Take Ta2WMoP4 (Pmm2). Which strain along [100] under uniaxial stress gives it a transverse strain of -0.271 %, to within 0.030 %? We'll find out by running PBEsol in VASP 6.6.1. Runs are possible at -1, -0.5, +0.5 and +1 %. That's the full list.

At -1 %, the result is 0.273 %. That's our starting point. So far the value is too high. We know that a crystal that is stretched in one direction usually shrinks across it. So the next setting is -0.5 %. It gives 0.137 %. Put a straight line through those two points. The target sits at roughly +1.00 %. We run +1 %, the nearest setting, and get -0.271 %. That is inside the tolerance. We end the search after three runs.